### Among crystals that contain sulfur, a crystal with the right effective electron mass

The task is to pick out, among 12 crystals that contain sulfur, one with an effective electron mass of 0.49 mₑ, within 0.04 mₑ. Each candidate is calculated in turn with r2SCAN+rVV10 in VASP. The structures themselves were not optimized in this step but had already been relaxed with PBEsol. Each candidate's band gap has been calculated before, and those values are collected below.

<table>
<tr><th>candidate</th><th>structure</th><th>band gap (eV)</th></tr>
<tr><td>Ca2Zn2S3O</td><td>Pmm2</td><td>2.2</td></tr>
<tr><td>Ag2GeS3</td><td>Cc</td><td>0.7</td></tr>
<tr><td>CaZnS2</td><td>Pmmn</td><td>2.7</td></tr>
<tr><td>AuAsP2S7</td><td>C2</td><td>1.1</td></tr>
<tr><td>Li2GeS3</td><td>Cc</td><td>2.9</td></tr>
<tr><td>Ca2Zn2SO3</td><td>Pmm2</td><td>1.8</td></tr>
<tr><td>Cd5Se2S3</td><td>R3m</td><td>1.1</td></tr>
<tr><td>SICl</td><td>R-3</td><td>1.5</td></tr>
<tr><td>CsCSN</td><td>Pnma</td><td>4.6</td></tr>
<tr><td>Ge3TeSeS</td><td>Cm</td><td>0.4</td></tr>
<tr><td>Mg5PbSe4S2</td><td>Cm</td><td>1.8</td></tr>
<tr><td>ZrSO</td><td>P2_13</td><td>2.8</td></tr>
</table>

The choice is guided by a trend seen in earlier results for crystals that contain sulfur: those with a larger band gap mostly have a larger effective electron mass as well. For Li2GeS3, the first crystal tried, the result is 1.12 mₑ. That is too high, so the next candidate should have a smaller band gap: SICl, with 1.5 eV. It gives 2.14 mₑ. The result for SICl does not follow the rule of thumb and ends up further from the target. Clearly the band gap is not everything, and the search proceeds. Being too high, the result points towards a smaller band gap, so Ge3TeSeS is tried next. Its band gap is 0.4 eV, and it yields 0.15 mₑ. Drawing a straight line through the two latest results suggests a band gap of roughly 0.6 eV. The nearest remaining candidate is Ag2GeS3, at 0.7 eV, which yields 0.14 mₑ. Ag2GeS3 breaks the rule of thumb by moving away from the target, so more than the band gap must be at work. The search continues nonetheless. Being too low, the result points towards a larger band gap, so AuAsP2S7 is tried next. Its band gap is 1.1 eV, and it yields 0.48 mₑ. This is within the tolerance of the target value, so this crystal is the answer.